Which of 14 films with (11-20) faces has an electron affinity of 1.07 eV, within 0.10 eV? We calculate the electron affinity with revPBE in SIESTA, one candidate at a time. Before these calculations, we relax the crystal structures with PBEsol.

The starting point is the band gap of each candidate, which earlier calculations supply as follows.

| candidate | crystal structure | film | band gap (eV) |
|---|---|---|---|
| HgCdSe2(11-20) | P3m1 | 6.5 Å | 1.73 |
| Rb4PdPtC4(11-20) | P-3m1 | 10.7 Å | 1.22 |
| ScAlN2(11-20) | P3m1 | 6.7 Å | 2.45 |
| In2AsN(11-20) | P3m1 | 7.7 Å | 0.49 |
| LuYO3(11-20) | P3m1 | 3.6 Å | 3.20 |
| Hf2SN2(11-20) | P6_3/mmc | 7.1 Å | 1.88 |
| VGaC2(11-20) | P6_3mc | 8.2 Å | 0.56 |
| GaAl3N4(11-20) | P3m1 | 7.8 Å | 2.56 |
| Si5Sn(11-20) | P3m1 | 6.0 Å, H-capped | 1.55 |
| MoSi3C4(11-20) | P3m1 | 6.2 Å | 0.15 |
| CaFeSO(11-20) | P6_3mc | 5.6 Å | 0.26 |
| MnCdTe2(11-20) | P-3m1 | 4.1 Å | 0.66 |
| Si2Ge3Sn(11-20) | P3m1 | 6.1 Å, H-capped | 1.65 |
| AgInTe2(11-20) | R3m | 8.8 Å | 0.22 |

The choice of the next candidate follows a trend seen in earlier results for films with (11-20) faces: a larger band gap mostly comes with a smaller electron affinity.

The first candidate is In2AsN(11-20), and its electron affinity comes out as 4.20 eV. This result is too high, so we turn to a crystal with a larger band gap: LuYO3(11-20), whose band gap is 3.20 eV. It gives 1.09 eV. This is the crystal the search looks for, and the search ends after two runs.